Task: search 13 crystals of space group I-4m2 that contain arsenic for a maximum atomic spin moment of 0.584 μB within 0.100 μB, running PBEsol in GPAW 26.7.0 for one candidate at a time. Below, density of states near the Fermi level for each candidate, taken from earlier calculations.

```
candidate,DOS within 0.2 eV of the Fermi level (states/eV per atom)
RbZrFeAs2,0.5
SrLiMnAs2,0.3
RbMn2AsSe,0.6
SrMnAuAs2,0.3
CaMnFeAs2,0.6
CaCoNiAs2,0.8
SrMnCuAs2,0.4
SrMnNiAs2,0.6
SrMnAgAs2,0.3
BaCoNiAs2,1.0
SrVNiAs2,0.5
BaNbMnAs2,0.5
BaCoPtAs2,0.7
```

Earlier results for crystals of space group I-4m2 that contain arsenic show density of states near the Fermi level and maximum atomic spin moment mostly moving in opposite directions: a higher density of states near the Fermi level, a smaller maximum atomic spin moment. The next candidate is chosen accordingly.

First, CaMnFeAs2. Its maximum atomic spin moment comes out as 2.091 μB. The result is above the target, so we move to a higher density of states near the Fermi level and take CaCoNiAs2, at 0.8 states/eV per atom. Result: 0.647 μB. Its value matches 0.584 μB within the tolerance, so this is the crystal looked for.